Our question is this: which thickness of a film with (010) faces brings the band gap of Ba3P4 (Fdd2) to 1.18 eV, to within 0.03 eV? To find out, we run calculations with r2SCAN in the unnamed plane-wave code. For this question, the runs are limited to 4.6, 9.2, 13.8 and 18.3 Å. Other settings cannot be computed here.

The first run, at 13.8 Å, gives 0.67 eV. That is too low, and one run alone does not tell us which way to go, so we make a second run at 9.2 Å. It gives 0.81 eV. The value moved towards the target but did not reach it, so we continue to 4.6 Å and get 1.20 eV. We have hit the target of 1.18 eV closely enough, so no more runs are needed. In total the search took three runs.

Here are all the runs from this walkthrough, shown in the order we ran them.

| thickness (Å) | band gap (eV) |
|---|---|
| 13.8 | 0.67 |
| 9.2 | 0.81 |
| 4.6 | 1.20 |